Which biaxial strain in the (001) plane gives Au2PbP2 (Cmcm) the wanted mean nearest-neighbour distance

I looked for the biaxial strain in the (001) plane that brings the mean nearest-neighbour distance of Au2PbP2 (Cmcm) to 2.4143 Å, within 0.0020 Å, using vdW-DF-cx in SIESTA and trying one setting after another. Bear in mind that the calculations can be set up at -1.5, -0.75, 0, +0.75 and +1.5 % and at no other settings.

I started at 0 % and got 2.4108 Å.

Since the value was too low and stretching a crystal usually moves its atoms apart, the sensible next step was +1.5 %. It gave 2.4276 Å.

The results at 0 % and +1.5 % lie on either side of the target, so I ran +0.75 %, which sits between them. It came out at 2.4190 Å.

No setting reached the target in the end. 0 % and +0.75 % are neighbours among the available settings, and 2.4143 Å lies between their results, yet neither result falls within the tolerance. The closer of the two is 0 %, with 2.4108 Å, and a straight line between them reaches the target at about +0.32 %.